Biaxial strain in the (0001) plane needed for a chosen volume per atom in LuYAl2O6 (P-3m1)

At which biaxial strain in the (0001) plane does the volume per atom of LuYAl2O6 (P-3m1) reach 11.33 Å³, within 0.02 Å³? We answer this with MACE-MPA-0+D3(BJ) calculations in MACE 0.3.16. We can only run the calculations at -1.6, -0.8, 0, +0.8 and +1.6 %.

Starting at 0 % yields 11.51 Å³. The current value is too high, and stretching a crystal usually gives it more volume. We therefore try −0.8 % and get 11.42 Å³. The linear estimate is about −1.60 %. We use −1.6 %, the nearest setting, and obtain 11.33 Å³. The result meets the tolerance. We stop here.